The goal is a band gap of 0.680 eV, within 0.030 eV. The candidates are 11 crystals of space group Pm. We compute them one by one using TASK in GPAW 26.7.0. One point on the geometry. The structures come from an earlier relaxation with rev-vdW-DF2.

One thing is known in advance: the mean atomic mass. This table gives it for each candidate.

| candidate | mean atomic mass (u) |
|---|---|
| Zn5Sn3TeSe7 | 85 |
| Ge2Sn2TeS3 | 76 |
| Sn4Se3S | 93 |
| Ge2Sn2TeSe3 | 93 |
| Ge4Se3S | 70 |
| Ge5Sn3TeSe7 | 87 |
| Sn3Pb5TeSe7 | 130 |
| Ge2Sn2Se3S | 81 |
| GeSnTeSe | 99 |
| Ge4TeSe2S | 76 |
| Mo4Te7S | 109 |

Among crystals of space group Pm, earlier results link the two properties. A higher mean atomic mass mostly comes with a smaller band gap. That guides the next choice.

We calculate Ge5Sn3TeSe7 first and get 1.109 eV.

That is too high. So we want a crystal whose mean atomic mass is higher. We take Mo4Te7S, with a mean atomic mass of 109 u. It gives 0.761 eV.

The value is above the target. Next comes a crystal with a higher mean atomic mass: Sn3Pb5TeSe7, at 130 u. Its result is 0.664 eV.

That result falls inside the tolerance. The search ends here with this crystal, after three runs.